At which pressure does the minimum direct gap of Ge2NF (Aem2) come to 0.407 eV, within 0.010 eV? We answer this with PBEsol runs in PySCF 2.15.1. Before these calculations, another method, rev-vdW-DF2, relaxes the crystal structures. The setup allows runs at 0, 1.5, 3 and 4.5 GPa and at no other settings.

Starting point 0 GPa. Result: 0.631 eV.
The value from the first run, at an end of the range, is too high. The search therefore continues on the remaining side with 1.5 GPa, and the result is 0.494 eV.
From the last two runs a straight line gives roughly 2.5 GPa. We take 3 GPa as the nearest setting. Result: 0.404 eV.
This meets the target of 0.407 eV, so no further runs are needed.

All runs so far appear here in order:

```
pressure (GPa)  minimum direct gap (eV)
0                                 0.631
1.5                               0.494
3                                 0.404
```